### Setting the share of Sb replaced by Si to get the target lattice parameter b for TaNb5Sb6 (Cm)

I wanted to find the share of Sb replaced by Si at which TaNb5Sb6 (Cm) has a lattice parameter b of 3.719 Å (tolerance 0.002 Å), so I ran CP2K 2026.2 with PBE at several settings. The settings available to me are 0, 5.56, 8.33 and 16.67 %, and nothing in between.

At 5.56 %, the first result was 3.722 Å. That is too high, and from one run I couldn't tell which way to go, so I tried 16.67 % next. It gave 3.665 Å.

Since the runs at 5.56 % and 16.67 % bracket the target, I went to 8.33 % in between and got 3.718 Å. This meets the target of 3.719 Å within the tolerance, and I ended the search after three runs.